# Pressure required for a target volume per atom in TiPtTe4 (P2/m)

Target: a volume per atom of 24.74 Å³ for TiPtTe4 (P2/m), within 0.10 Å³. Parameter: pressure. Method: rev-vdW-DF2 in VASP. Runs are limited to 0, 2, 4 and 6 GPa.

The search starts at 0 GPa, with a result of 26.63 Å³. The current result is too high. Since pressure lowers the volume per atom, the next run uses 4 GPa, on the side this indicates. It gives 24.69 Å³. At 4 GPa, the value of 24.69 Å³ meets the target. No further runs are needed.